Finding the biaxial strain in the (0001) plane that gives AlPO4 (P3_121) the right band gap

Calculations with PBEsol in VASP 6.6.1 are used to track down the biaxial strain in the (0001) plane at which the band gap of AlPO4 (P3_121) comes to 5.62 eV, allowing a margin of 0.01 eV. Runs are available at -1.6, -0.8, 0, +0.8 and +1.6 % and at no other settings.

The search begins at 0 %, where the result is 5.66 eV. That is too high, but a single run does not reveal which way to go, so a second run follows at -1.6 %. It gives 5.73 eV. Fitting a straight line to the last two points puts the target near +0.91 %. At +0.8 %, the nearest setting available, the result is 5.62 eV. That falls inside the tolerance, which brings the search to a close.